Finding a crystal with a chosen maximum zone-centre phonon frequency without LO shift among crystals with the zinc-blende structure

Using PBE in CP2K 2026.2, we calculate the maximum zone-centre phonon frequency without LO shift of 15 crystals with the zinc-blende structure one after the other until one of them comes within 20.0 cm⁻¹ of 220.1 cm⁻¹.

The table below gives the volume per atom for each candidate, taken from earlier calculations.

<table>
<tr><th>candidate</th><th>volume per atom (Å³)</th></tr>
<tr><td>ZrN</td><td>15.3</td></tr>
<tr><td>AlAs</td><td>23.6</td></tr>
<tr><td>InSb</td><td>36.8</td></tr>
<tr><td>InBi</td><td>40.6</td></tr>
<tr><td>GaN</td><td>11.9</td></tr>
<tr><td>GeC</td><td>12.3</td></tr>
<tr><td>ZnO</td><td>12.4</td></tr>
<tr><td>NbN</td><td>13.5</td></tr>
<tr><td>WC</td><td>12.9</td></tr>
<tr><td>TaC</td><td>14.0</td></tr>
<tr><td>GaSb</td><td>30.3</td></tr>
<tr><td>FeN</td><td>9.5</td></tr>
<tr><td>ZnS</td><td>20.3</td></tr>
<tr><td>ZnSe</td><td>23.8</td></tr>
<tr><td>HgO</td><td>18.8</td></tr>
</table>

In crystals with the zinc-blende structure, as earlier results show, the maximum zone-centre phonon frequency without LO shift mostly decreases as the volume per atom becomes larger. This served as our guide in the search. The first candidate is ZnS, and its maximum zone-centre phonon frequency without LO shift comes out as 261.8 cm⁻¹. To bring the value down, we take AlAs, which has a larger volume per atom (23.6 Å³). This gives 349.2 cm⁻¹. Against expectation, AlAs took us further from the target. The volume per atom is clearly not the only factor, so we keep searching. Since the value is too high, the next choice is GaSb, with a larger volume per atom of 30.3 Å³. Its result is 214.9 cm⁻¹. That matches the target of 220.1 cm⁻¹, and the search stops after three runs.